For AlGaIn2Sb4 (R3m), we seek the share of Sb replaced by As that yields a density of 5.18 g/cm³ to within 0.01 g/cm³, by means of vdW-DF-C09 calculations in SIESTA. The search is restricted to the discrete settings 0, 25, 62.5, 75 and 100 %.

An initial run at 62.5 % yields 5.10 g/cm³. With the result too low and only one point available, the trend cannot be inferred, so we also calculate at 0 %, obtaining 5.21 g/cm³.

A linear estimate from the two latest runs gives approximately 17 %. Running at the nearest available setting, 25 %, yields 5.18 g/cm³. The target is reproduced within the tolerance, and the search terminates at this point.